I search 10 crystals that contain arsenic for a maximum atomic spin moment of 2.6 μB ± 0.2 μB, calculating one candidate after another with PBE+U in VASP 6.6.1. For each candidate, the volume per atom is already known from earlier calculations:

```
candidate   structure  volume per atom (Å³)
CdCo2As2O8       Fddd                 13.40
EuYIr2As4        Immm                 19.99
Ni2BiAsO6        Cmcm                 13.26
SrNi2As2O8        R-3                 12.64
Gd2AsP5          C2/m                 19.87
BaCr2As2O8         P1                 16.58
Fe2AsO5          C2/c                 12.52
FeAs2F12        I-42d                 14.86
GdZnAs         P2_1/m                 21.03
Sr2FeAs2O8       C2/m                 16.40
```

For crystals that contain arsenic, earlier results show volume per atom and maximum atomic spin moment mostly rising together: a larger volume per atom usually means a larger maximum atomic spin moment. I pick candidates accordingly. First, FeAs2F12: 3.8 μB. Too high. I pick SrNi2As2O8, with a smaller volume per atom of 12.64 Å³, and get 1.8 μB. The linear estimate from the last two runs is a volume per atom near 13.53 Å³. The closest remaining candidate is CdCo2As2O8, at 13.40 Å³. It gives 2.7 μB. That puts it within the tolerance of the target, so this is the crystal sought, found after three runs.